# Selecting a crystal with a target formation energy from crystals that contain niobium

The aim is to identify, among 10 crystals that contain niobium, one with a formation energy of -2.6798 eV/atom within 0.1000 eV/atom, and to this end the candidates are calculated one at a time with RPBE in SIESTA.

Previous calculations supply the mean nearest-neighbour distance of all candidates considered here, which are listed in the following table.

```
candidate           mean nearest-neighbour distance (Å)
TiNbMo (I4mm)                                      2.76
NbWMo (I4mm)                                       2.78
Na2TaNbO6 (P4/mmm)                                 2.16
ZrNbCl6 (Fm-3m)                                    2.47
HfNbN2 (P4/mmm)                                    2.26
Ba2NbAlO6 (Fm-3m)                                  2.18
TaNbO5 (Pmn2_1)                                    1.88
NbN (NiAs type)                                    2.23
NbAl2 (P6/mmm)                                     2.68
K2TaNbO6 (R3m)                                     2.10
```

Earlier results for crystals that contain niobium show that those with a larger mean nearest-neighbour distance mostly have a higher formation energy, and this trend guides the choice of candidates.

The search begins with Na2TaNbO6, whose formation energy comes out as -2.5710 eV/atom.

The result lies above the target, so the next candidate should have a smaller mean nearest-neighbour distance. This is K2TaNbO6, whose mean nearest-neighbour distance is 2.10 Å, and it yields -2.5287 eV/atom.

The outcome for K2TaNbO6 goes against the rule of thumb, since it lies further from the target, and so the mean nearest-neighbour distance cannot be all that matters. The search carries on. With the value too high, the next choice is TaNbO5, which has a smaller mean nearest-neighbour distance of 1.88 Å and gives -2.7332 eV/atom.

This crystal is therefore the one that was sought, and the search ends here.